Screening of crystals of space group P3m1 for a specified maximum zone-centre phonon frequency without LO shift

The question is which of 13 crystals of space group P3m1 has a maximum zone-centre phonon frequency without LO shift of 355.5 cm⁻¹, within 8.0 cm⁻¹. The maximum zone-centre phonon frequency without LO shift is calculated with PBE+D3(BJ) in SIESTA, one candidate at a time. For each candidate, the mean nearest-neighbour distance had already been calculated. These values are as follows.

| candidate | mean nearest-neighbour distance (Å) |
|---|---|
| MgCd2AsP | 2.70 |
| ZnHgS2 | 2.40 |
| MgZn3Te2S2 | 2.49 |
| GaAlP2 | 2.37 |
| Zn2SeS | 2.38 |
| HgPbTeSe | 2.81 |
| In2SbAs | 2.71 |
| CdHgTeSe | 2.72 |
| GaInSbP | 2.51 |
| Mg2HgTe2Se | 2.70 |
| Al2SbAs | 2.53 |
| Cd2HgSeS2 | 2.57 |
| ZnCdHgSe3 | 2.58 |

Among crystals of space group P3m1, a larger mean nearest-neighbour distance has in earlier results mostly gone with a lower maximum zone-centre phonon frequency without LO shift, which served as a guide in choosing the next candidate.

Starting with HgPbTeSe, the calculation gives a maximum zone-centre phonon frequency without LO shift of 165.6 cm⁻¹. The value being too low, the search turns to MgZn3Te2S2, which has a smaller mean nearest-neighbour distance (2.49 Å). Its calculated value is 353.8 cm⁻¹. Its result meets the target of 355.5 cm⁻¹ within the tolerance, which identifies it as the crystal sought.